# Finding the pressure that gives Cr2HF (P-4m2) the wanted density

We want to find the pressure at which Cr2HF (P-4m2) has a density of 5.274 g/cm³, within 0.030 g/cm³. The runs are done with PBE in GPAW 26.7.0. Keep in mind that calculations are available only at 0, 1.5, 3 and 6 GPa, so the answer has to be one of these settings.

A first run at 0 GPa gives 4.830 g/cm³. So far the result is too low. Recall that pressure raises the density. Following that, we try 1.5 GPa next and obtain 4.941 g/cm³. A straight line through the last two runs reaches the target at about 6.0 GPa. The nearest available setting is 6 GPa, which gives 5.427 g/cm³. With the target bracketed by 1.5 GPa and 6 GPa, we choose 3 GPa between them and get 5.294 g/cm³. That is within the tolerance, which ends the search after four runs.